Question: at which pressure does the band gap of AlB7N8 (Pmm2) reach 1.75 eV, within 0.02 eV? Calculations with LDA in CP2K answer it. Structure relaxation precedes these calculations and uses PBE+D3(BJ). Runs are possible only at 0, 1, 2 and 3 GPa.

Starting at 1 GPa, the calculation returns 1.90 eV. That is too high. One run does not show which way to go, so a second run follows at 3 GPa. It gives 1.65 eV.

A linear estimate places the target at about 2.2 GPa. Since 2 GPa is the nearest available setting, the next run uses it and gives 1.76 eV. The result is close enough to the target of 1.75 eV. The search stops here.